## Pressure as a control on the density of PdPt5SiGe2 (Amm2)

Using PET-OMAD-S in UPET 0.3.1, we look for the pressure that brings the density of PdPt5SiGe2 (Amm2) to 16.17 g/cm³, within 0.04 g/cm³. Here the calculation accepts only a few settings, namely 0, 3, 6 and 9 GPa.

At 9 GPa, our first run yields 16.28 g/cm³. So far the result is too high. We know that pressure raises the density. This points us to 3 GPa, and the run there gives 15.88 g/cm³.

The last two runs, joined by a straight line, put the target at about 7.4 GPa. We take 6 GPa as the nearest setting and find 16.09 g/cm³. No available setting meets the tolerance. The target of 16.17 g/cm³ falls between 6 GPa and 9 GPa, of which 6 GPa comes closer with 16.09 g/cm³. Interpolating linearly between them, we expect the target at roughly 7.3 GPa.

The table below lists every run described above, in the order in which we made them.

| pressure (GPa) | density (g/cm³) |
|---|---|
| 9 | 16.28 |
| 3 | 15.88 |
| 6 | 16.09 |